For SiSbTe3 (R-3), the share of Te replaced by S is sought at which the volume per atom equals 23.43 Å³ within a tolerance of 0.40 Å³. The calculations are done with rev-vdW-DF2 in VASP. The settings for which runs can be made are limited to 0, 33.3, 50, 83.3 and 100 %. Values between or beyond these cannot be calculated.

A first run is made at 0 %. It gives 32.14 Å³. The first run, at the extreme setting, gave a value that was too high, which leaves only one direction open. The run at 50 % comes next and yields 28.13 Å³. Since the last step went the right way but fell short, the next run is at 83.3 %. It yields 24.93 Å³. A straight line through the last two runs reaches the target at about 99 %. The nearest available setting is 100 %, which gives 23.26 Å³. The result agrees with the target of 23.43 Å³ within the tolerance, so the search is complete after four runs.